**Looking through crystals that contain lithium for the right effective electron mass**

The task is to find which of 8 crystals that contain lithium has an effective electron mass of 0.138 mₑ, within 0.030 mₑ. We shall calculate the effective electron mass with r2SCAN in the unnamed code, taking one candidate after another. Earlier calculations give the band gap for every candidate, as shown here.

```json
[
  {"candidate": "NaLiSe2", "structure": "P-6m2", "band gap (eV)": 0.702},
  {"candidate": "Li3PS4", "structure": "Pmn2_1", "band gap (eV)": 3.167},
  {"candidate": "Li4Cu3AgS4", "structure": "I-42m", "band gap (eV)": 0.642},
  {"candidate": "LiAgB2Te4", "structure": "I-4", "band gap (eV)": 1.709},
  {"candidate": "Li2HgSiTe4", "structure": "I-42m", "band gap (eV)": 1.156},
  {"candidate": "LiSbS3", "structure": "R3c", "band gap (eV)": 0.686},
  {"candidate": "Li4GeCO6", "structure": "C2", "band gap (eV)": 5.034},
  {"candidate": "NaLiS2", "structure": "P6_3/mmc", "band gap (eV)": 1.664}
]
```

For crystals that contain lithium, earlier results suggest that the effective electron mass is mostly larger where the band gap is larger. This is our guide in choosing the next candidate.

We start with LiAgB2Te4, whose effective electron mass comes out as 0.571 mₑ. The result is above the target, so the next candidate should have a smaller band gap. We choose LiSbS3, with 0.686 eV, and get 0.630 mₑ. For LiSbS3, the result moved away from the target, not towards it. The band gap clearly does not tell the whole story, so the search goes on. We are above the target, so we go to Li4Cu3AgS4, whose band gap is smaller at 0.642 eV. This gives 0.131 mₑ. This is within the tolerance, so this crystal is the one we were looking for.